For LiTi2BiO6 (R3), I want the biaxial strain in the (0001) plane that puts the strain normal to the plane at −0.428 %, within 0.090 %. The runs use r2SCAN+SOC in the unnamed plane-wave code. My calculations cover -2, -1, +1 and +2 % and nothing else.

I start at +2 %, which gives −0.744 %. So far the result is too low, and a crystal that is stretched in a plane usually gets thinner across it. I therefore tried +1 % next and got −0.414 %.

With this, the search is done. The result is within the tolerance, and it took two runs. Exactly −0.428 % would correspond to about +1.04 %, interpolated between the runs.